Search among 10 crystals that contain bromine for a volume per atom of 18.34 Å³, within 0.60 Å³. Each volume per atom is calculated separately, with LDA in ABINIT.

Candidates and their known mean atomic mass:

```
candidate                   mean atomic mass (u)
BiBrO (P4/nmm)                             101.6
CsBr (CsCl type)                           106.4
LiBr (rock salt)                            43.4
BaBrF (P4/nmm)                              78.7
MgBr2 (CdI2 type)                           61.4
CrBr2 (C2/m)                                70.6
CsPbBr3 (cubic perovskite)                 116.0
BiTeBr (P3m1)                              138.8
MnBr2 (CdI2 type)                           71.6
TiBr2 (CdI2 type)                           69.2
```

For crystals that contain bromine, a higher mean atomic mass mostly goes with a larger volume per atom. We use this to pick the next candidate. Start with BiTeBr. Result: 32.55 Å³. The last result is too high. So a crystal with a lower mean atomic mass is next: BaBrF, with 78.7 u. It gives 23.70 Å³. Since the result is too high, the next candidate has a lower mean atomic mass. This is MgBr2, with 61.4 u. Its result: 25.04 Å³. MgBr2 breaks the rule of thumb. Its result lies further from the target. Other factors besides the mean atomic mass matter. The search continues. Since the result is too high, the next candidate has a lower mean atomic mass. This is LiBr, with 43.4 u. Its result: 18.72 Å³. This crystal matches the target 18.34 Å³. The search stops after four runs.